Here the question is which of 12 crystals that contain zinc reaches an effective electron mass of 0.129 mₑ, give or take 0.010 mₑ. The effective electron mass is computed for one candidate at a time, with PBEsol in GPAW. The minimum direct gap of each candidate is known from earlier calculations and is listed in the table below.

| candidate | structure | minimum direct gap (eV) |
|---|---|---|
| Zn3BeS4 | P3m1 | 2.562 |
| Zn6TeSe3S2 | Cm | 1.067 |
| Zn4HgTe5 | I-4 | 0.831 |
| Zn3PbSe2S2 | Cmm2 | 1.543 |
| ZnSnAsP | I2_12_12_1 | 0.322 |
| TiZnI6 | R-3 | 0.527 |
| CdZnS2 | P6_3mc | 1.300 |
| ZnCd3Te4 | P3m1 | 0.690 |
| ZnAl2SiN4 | Pm | 2.394 |
| MgZnSi2O6 | R3 | 4.711 |
| Zn4Te3Se | P-43m | 1.030 |
| Zn3TeS2 | I-4m2 | 1.139 |

The choice is guided by earlier results for crystals that contain zinc, in which a larger minimum direct gap mostly goes with a larger effective electron mass.

The first candidate is Zn3PbSe2S2, and its effective electron mass comes out as 0.270 mₑ. The result is too high. Going to a smaller minimum direct gap leads us to Zn4Te3Se (minimum direct gap 1.030 eV), with a result of 0.086 mₑ. From a straight line through the two most recent results, the target corresponds to a minimum direct gap of about 1.150 eV. The closest remaining crystal is Zn3TeS2 (1.139 eV), with a result of 0.132 mₑ. This crystal meets the target within the tolerance, and no further candidates need to be checked.